Maximum zone-centre phonon frequency without LO shift across crystals that contain oxygen: looking for a match to the target

This entry follows a search among 13 crystals that contain oxygen for a maximum zone-centre phonon frequency without LO shift of 771.8 cm⁻¹, to within 20.0 cm⁻¹. Each candidate was calculated in turn with r2SCAN in VASP.

Earlier calculations give the following values of mean nearest-neighbour distance for the candidates.

\begin{tabular}{lrr}
\hline
candidate & structure & mean nearest-neighbour distance (Å) \\
\hline
MoO2 & rutile & 2.0000 \\
MgO & zinc blende & 1.9735 \\
NbInO4 & P2/c & 1.9555 \\
SrAgO2 & P4/mmm & 2.2487 \\
Sr2PdO3 & Immm & 2.1765 \\
Sr3SnO & Pm-3m & 2.7898 \\
BeO & wurtzite & 1.6448 \\
HgO & zinc blende & 2.2687 \\
KTl2AsO4 & I-42m & 2.0941 \\
MgHfO3 & cubic perovskite & 2.1855 \\
Ba2HfPbO6 & Fm-3m & 2.2568 \\
Li2O & antifluorite & 1.9770 \\
AlGa2Au3O6 & C2/m & 1.9807 \\
\hline
\end{tabular}

The choice is guided by earlier results for crystals that contain oxygen. In these, crystals with a larger mean nearest-neighbour distance mostly have a lower maximum zone-centre phonon frequency without LO shift. A first calculation for BeO yields a maximum zone-centre phonon frequency without LO shift of 890.0 cm⁻¹. The result lies above the target. We therefore moved to a larger mean nearest-neighbour distance and tried NbInO4 (1.9555 Å), which gives 808.2 cm⁻¹. A straight line through the last two results puts the target at a mean nearest-neighbour distance of about 2.0938 Å. Of the crystals left, KTl2AsO4 comes nearest (2.0941 Å), and it gives 782.8 cm⁻¹. That matches the target of 771.8 cm⁻¹, and the search ends with this crystal.